**Matching a target density within a set of crystals of four elements**

The question here is which of 15 crystals of four elements has a density of 4.16 g/cm³ to within 0.20 g/cm³. We calculate the density candidate by candidate with BLYP, using SIESTA. The mean atomic mass is already known for every candidate and is listed below.

```json
[
  {"candidate": "MgZn3Si4N8 (P1)", "mean atomic mass (u)": 28},
  {"candidate": "Mn2NiSnO6 (R3)", "mean atomic mass (u)": 38},
  {"candidate": "ZrHClO (Pmm2)", "mean atomic mass (u)": 36},
  {"candidate": "TiHClO (Pmm2)", "mean atomic mass (u)": 25},
  {"candidate": "K2TaNbO6 (R3m)", "mean atomic mass (u)": 45},
  {"candidate": "Sr2ZrNbO6 (P4/mmm)", "mean atomic mass (u)": 46},
  {"candidate": "ScTaPd2Ge2 (R3m)", "mean atomic mass (u)": 97},
  {"candidate": "Ca2TaBiO6 (P4/mmm)", "mean atomic mass (u)": 57},
  {"candidate": "SrZrNi2Sb2 (R3m)", "mean atomic mass (u)": 90},
  {"candidate": "FeCoNiPt (Pmmm)", "mean atomic mass (u)": 92},
  {"candidate": "VAu2CS (P-6m2)", "mean atomic mass (u)": 98},
  {"candidate": "CaHf2PbO6 (Pmm2)", "mean atomic mass (u)": 70},
  {"candidate": "Sr3CaHg2Sn2 (P-4m2)", "mean atomic mass (u)": 118},
  {"candidate": "BaCaTi2O6 (P4/mmm)", "mean atomic mass (u)": 37},
  {"candidate": "NaLiNb2O6 (R3)", "mean atomic mass (u)": 31}
]
```

Earlier work on crystals of four elements shows that their mean atomic mass and density mostly rise together: a higher mean atomic mass tends to mean a higher density. This informs our choice.

First in line is ScTaPd2Ge2. Its density is 8.25 g/cm³. To bring the result down, we pick a crystal with a lower mean atomic mass, namely Mn2NiSnO6 (38 u), and obtain 5.63 g/cm³. This is too high, so we turn to a crystal with a lower mean atomic mass: TiHClO, whose mean atomic mass is 25 u. It gives 3.02 g/cm³. From a linear estimate based on the last two results, the target corresponds to a mean atomic mass near 31 u. The closest remaining candidate is NaLiNb2O6 (31 u), which yields 4.25 g/cm³. NaLiNb2O6 gives 4.25 g/cm³, close enough to 4.16 g/cm³, and is the answer after four runs.